We look for a crystal among 14 crystals of space group I-42m with a density of 5.892 g/cm³, to within 0.100 g/cm³. Each candidate is calculated separately, using PET-OMAD-S in UPET. To guide the choice, here is the mean atomic mass of every candidate, known before the search.

| candidate | mean atomic mass (u) |
|---|---|
| Ga4SbAs3 | 78.18 |
| Ga3InP4 | 55.99 |
| InB3P4 | 33.89 |
| AlGa2InP4 | 50.64 |
| Al3InP4 | 39.96 |
| MgAg2SnS4 | 60.87 |
| Ag3PS4 | 60.35 |
| Mo3P | 79.71 |
| HfCu4S4 | 62.32 |
| Ag3AsS4 | 65.85 |
| GaIn3Se4 | 91.26 |
| In4BiP3 | 95.15 |
| Cu2HgGeTe4 | 113.84 |
| Ga4AsP3 | 55.84 |

Among crystals of space group I-42m, a higher mean atomic mass has mostly gone with a higher density in earlier results, and the search uses this to choose the next candidate. First up is InB3P4, with a result of 3.935 g/cm³. Since the value is too low, we pick HfCu4S4, whose mean atomic mass is higher at 62.32 u. The calculation gives 5.868 g/cm³. This crystal therefore meets the target of 5.892 g/cm³, and the search is complete after two runs.